Which of the crystals of space group P3m1 that contain phosphorus has the elastic constant C11 we want

I used MACE-MPA-0 in MACE 0.3.16 to find which of 10 crystals of space group P3m1 that contain phosphorus reaches an elastic constant C11 of 93.37 GPa. The tolerance was 4.00 GPa, and each run covered one candidate. From earlier calculations we have the formation energy for each candidate:

```
candidate	formation energy (eV/atom)
Ga6As3P2N	-0.26
Ga6As5P	-0.36
Al6As3P2N	-0.52
Ga3SbP2	-0.28
GaBPN	-0.31
In3As2P	-0.24
CaZn2AsP	-0.68
MnSnPN	0.00
In6As3P2N	-0.10
MnMoAsP	-0.40
```

I went by a trend seen in earlier results for crystals of space group P3m1 that contain phosphorus. Those with a higher formation energy mostly have a lower elastic constant C11. The first candidate is CaZn2AsP. Its elastic constant C11 comes out as 117.01 GPa. The value is too high. Next came Al6As3P2N, with a higher formation energy of -0.52 eV/atom. That gives 107.48 GPa. A straight line through the last two results puts the target at a formation energy of about -0.28 eV/atom. Ga3SbP2 comes nearest among those left, at -0.28 eV/atom. It gives 105.12 GPa. That is too high. So the next candidate has a higher formation energy: In3As2P, at -0.24 eV/atom. It gives 95.05 GPa. This is the one. The search among the crystals stops here.